Which of 9 crystals of space group R3m that contain phosphorus has a minimum direct gap of 1.563 eV, within 0.100 eV? The minimum direct gap is calculated with LDA in CP2K, one candidate at a time. All structures come from an earlier relaxation with PBEsol.

Known values of the mean atomic mass for all candidates:

```
candidate    mean atomic mass (u)
Al3Ga2As3P2                 50.71
Ca3BiPO8                    37.55
Al3GaAsP3                   39.81
Al7GaP8                     31.65
GaInP2                      61.62
Al4AsP3                     34.47
Ga5As2P3                    59.14
Ca3AsPO8                    27.24
Ca3SbPO8                    30.84
```

The search is guided by a trend seen in earlier results for crystals of space group R3m that contain phosphorus: where the mean atomic mass is higher, the minimum direct gap is mostly smaller.

The first candidate is Ga5As2P3, with a minimum direct gap of 0.866 eV. Since the value lies below the target, Al3Ga2As3P2 is chosen next for its lower mean atomic mass of 50.71 u. It yields 1.090 eV. A straight line through the two latest results gives about 32.91 u for the mean atomic mass. The nearest candidate left, Al7GaP8 at 31.65 u, gives 2.028 eV. A linear estimate from the last two results points to a mean atomic mass of about 41.10 u. The closest remaining candidate is Al3GaAsP3, at 39.81 u, which gives 1.575 eV. Its result meets the target of 1.563 eV within the tolerance, and the search among the crystals ends.